The task was to find the pressure that brought the Fermi velocity of TiTaSiC (R3m) to 4.46 ×10⁵ m/s, within 0.01 ×10⁵ m/s. Calculations were done with PBE in CP2K. The search was limited to the settings for which runs were possible, namely 0, 1.5, 3, 4.5 and 6 GPa.

A first run at 0 GPa gave 4.42 ×10⁵ m/s.

Because the first run, at an extreme setting, already gave a value that was too low, the search could only move in one direction. 1.5 GPa came next and gave 4.46 ×10⁵ m/s.

The value was within the tolerance, which ended the search.